At which pressure does ZrB2 (P6/mmm) have a lattice parameter a of 3.175 Å, within 0.002 Å? To find out, we run RPBE calculations in VASP 6.6.1 at several settings. Here the available settings are 0, 2.5, 5 and 10 GPa, and results exist for no others.

We begin at 0 GPa and obtain 3.186 Å. We know that pressure usually shortens the lattice parameters. With the value so far too high, this tells us to continue with 5 GPa, and that run yields 3.165 Å. Drawing a straight line through the last two results, we expect the target near 2.6 GPa. We therefore run at 2.5 GPa, the closest available setting, and obtain 3.176 Å. This meets the target of 3.175 Å within the tolerance, which ends the search.